**A numerical search through crystals that contain beryllium for a wanted density**

Using VASP with PBE, I determine which of 12 crystals that contain beryllium has a density of 4.32 g/cm³, to within 0.20 g/cm³, by calculating one candidate after another. I use the known mean atomic mass of each candidate, given in this table:

```json
[
  {"candidate": "Be3PdCl3 (Pm-3m)", "mean atomic mass (u)": 34.3},
  {"candidate": "Be3CdF (P4/mmm)", "mean atomic mass (u)": 31.7},
  {"candidate": "Zn2BeSe3 (I-4m2)", "mean atomic mass (u)": 62.8},
  {"candidate": "Be4PtGe3 (P-43m)", "mean atomic mass (u)": 56.1},
  {"candidate": "Be3Cl2 (C2)", "mean atomic mass (u)": 19.6},
  {"candidate": "TaBe3Al (Pm-3m)", "mean atomic mass (u)": 47.0},
  {"candidate": "BeTe3 (Cu3Au type)", "mean atomic mass (u)": 98.0},
  {"candidate": "BeWN4 (I4_1/a)", "mean atomic mass (u)": 41.5},
  {"candidate": "Be3Te2Se (Cmmm)", "mean atomic mass (u)": 60.2},
  {"candidate": "CsBe3 (Cu3Au type)", "mean atomic mass (u)": 40.0},
  {"candidate": "BeCd2S3 (Imm2)", "mean atomic mass (u)": 55.0},
  {"candidate": "BeSn (Fd-3m)", "mean atomic mass (u)": 63.9}
]
```

Earlier results for crystals that contain beryllium show that those with a higher mean atomic mass mostly have a higher density. I use this to guide the choice of the next candidate.

I start with Be3Te2Se. Its density comes out as 5.41 g/cm³. Since the result exceeds the target, I choose TaBe3Al, with a lower mean atomic mass of 47.0 u. It yields 4.44 g/cm³. With this crystal the target is met, and I end the search after two runs.